### Identification of a crystal with a given volume per atom among crystals of space group P3m1

It was to be determined which of 10 crystals of space group P3m1 has a volume per atom of 23.4 Å³ within 0.8 Å³. Candidates were calculated one after the other using SIESTA 5.4.2 at the PW91 level. The mean atomic mass was available for every candidate in advance and is tabulated below.

```
candidate  mean atomic mass (u)
MgCd2S3                    57.6
Si2Ge                      42.9
MgCd2Se3                   81.0
CdHgS2                     94.3
AlNiCu                     49.7
MgCd2Te3                  105.3
CsRbZrF6                   47.1
AlInB2N4                   27.4
AlBN2                      16.5
Al2InAsP2                  50.9
```

For crystals of space group P3m1, it was found earlier that the volume per atom is mostly larger where the mean atomic mass is higher. This trend is used in selecting candidates. For MgCd2S3, calculated first, the result was 24.8 Å³. The value exceeds the target. Accordingly, Al2InAsP2, whose mean atomic mass is lower at 50.9 u, was calculated next and yielded 23.8 Å³. This crystal is therefore the one that was sought, and the search is ended.